### Maximum gap near the Fermi level across barium-doped crystals: a targeted search

Aim: to find which of 11 barium-doped crystals has a maximum gap near the Fermi level of 3.8 eV, within 0.1 eV. The maximum gap near the Fermi level is calculated with PBEsol in GPAW, one candidate at a time.

For each candidate, the distance to the site's neighbours is already available from previous calculations, as follows.

| candidate | crystal structure | defect | mean distance to neighbours (Å) |
|---|---|---|---|
| Sr3CaSe4 | Pm-3m | Ba-doped, cell of 32 atoms | 3.15 |
| RbI | CsCl type | Ba-doped, cell of 32 atoms | 3.64 |
| KMgP | P4/nmm | Ba-doped, cell of 24 atoms | 3.55 |
| RbMgH3 | cubic perovskite | Ba-doped, cell of 40 atoms | 2.78 |
| K3ZnH5 | I4/mcm | Ba-doped, cell of 36 atoms | 2.89 |
| K3LiGe4 | Pnma | Ba-doped, cell of 32 atoms | 3.83 |
| KLaO2 | R-3m | Ba-doped, cell of 28 atoms | 2.64 |
| Cs3RbF4 | Pm-3m | Ba-doped, cell of 32 atoms | 2.61 |
| Rb2SnBr6 | Fm-3m | Ba-doped, cell of 36 atoms | 3.60 |
| CsRbNaScF6 | F-43m | Ba-doped, cell of 40 atoms | 2.88 |
| SrB4S7 | Pmn2_1 | Ba-doped, cell of 48 atoms | 3.28 |

Within barium-doped crystals, the distance to the site's neighbours and the maximum gap near the Fermi level have so far tended to move in opposite directions, those with a larger distance to the site's neighbours mostly having a smaller maximum gap near the Fermi level. This informs the selection. The calculation of Ba-doped K3LiGe4, as first candidate, yields 1.1 eV. This is too low, so a crystal with a smaller distance to the site's neighbours is taken next: Ba-doped Sr3CaSe4, with 3.15 Å. It gives 2.0 eV. Too low. Moving to a smaller distance to the site's neighbours, the search takes Ba-doped KLaO2, whose distance to the site's neighbours is 2.64 Å, and obtains 3.8 eV. That identifies the crystal in question, and the search stops here.